So, for ZrSiC2 (P3m1): which biaxial strain in the (0001) plane brings its strain normal to the plane to 0.5 %, to within 0.1 %? We'll work it out with PBEsol, using GPAW. Keep in mind that the choices are -1.5, -0.75, +0.75 and +1.5 %. We can't do a run at any other setting.

Starting at +1.5 %, we get −1.2 %. We know that a crystal that is stretched in a plane usually gets thinner across it. With the current value too low, the sensible next step is −0.75 %, and that gives 0.6 %. That lands inside the tolerance around the target of 0.5 %, so we stop. Interpolated between the runs, the setting for exactly 0.5 % would be around −0.625 %.